## Search over strain along [100] under uniaxial stress for a target transverse strain of TaNb2N3 (Amm2)

Target: a transverse strain of −0.150 % for TaNb2N3 (Amm2), within 0.030 %. Parameter: strain along [100] under uniaxial stress. Method: PBEsol in VASP 6.6.1. Settings other than -1.5, -0.75, +0.75 and +1.5 % cannot be run.

Run 1 at −1.5 % gives 0.278 %.

Given that the present value is too high and that a crystal that is stretched in one direction usually shrinks across it, the appropriate next setting is +0.75 %. It gives −0.135 %.

The deviation from the target is within the tolerance, which ends the search.